For 9 crystals of space group Cm that contain nitrogen, the aim is to find one with an estimated Vickers hardness of 36.22 GPa (tolerance 1.00 GPa). The estimated Vickers hardness was obtained one candidate at a time, using GFN1-xTB in tblite. Values of bulk modulus known from earlier calculations are listed below for each candidate:

```json
[
  {"candidate": "GaIn3AsN3", "bulk modulus (GPa)": 65.5},
  {"candidate": "B5P4N", "bulk modulus (GPa)": 182.9},
  {"candidate": "Al4In4P7N", "bulk modulus (GPa)": 68.2},
  {"candidate": "GaB3P2N2", "bulk modulus (GPa)": 158.1},
  {"candidate": "B8P3N5", "bulk modulus (GPa)": 258.0},
  {"candidate": "B6AsN5", "bulk modulus (GPa)": 299.3},
  {"candidate": "AlB3P2N2", "bulk modulus (GPa)": 163.2},
  {"candidate": "B6PN5", "bulk modulus (GPa)": 316.6},
  {"candidate": "B4P3N", "bulk modulus (GPa)": 187.2}
]
```

Since earlier results for crystals of space group Cm that contain nitrogen show that a higher estimated Vickers hardness is mostly found together with a higher bulk modulus, the candidates were chosen accordingly.

The first candidate is B5P4N, for which an estimated Vickers hardness of 21.43 GPa is obtained.

This is too low, so a crystal with a higher bulk modulus is taken next: B6AsN5, with a bulk modulus of 299.3 GPa. It gives 36.01 GPa.

This crystal is thus the one that was sought, found after two runs.